**Ti2N (rutile): finding the biaxial strain in the (001) plane that gives the wanted mean nearest-neighbour distance**

Using GFN1-xTB in tblite 0.8.0, I searched for the biaxial strain in the (001) plane at which Ti2N (rutile) has a mean nearest-neighbour distance of 2.0330 Å, to within 0.0020 Å. The available runs cover -1, -0.5, 0, +0.5 and +1 % and nothing in between.

Starting at 0 %, I obtain 2.0125 Å. At this point the value was too low, and it is known that stretching a crystal usually moves its atoms apart. Following that, I tried +0.5 %, which gave 2.0228 Å. By a linear estimate from the last two runs, the target lies near +1.00 %. I run the closest available setting, +1 %, and get 2.0333 Å. This result meets the target within the tolerance, and three runs were enough.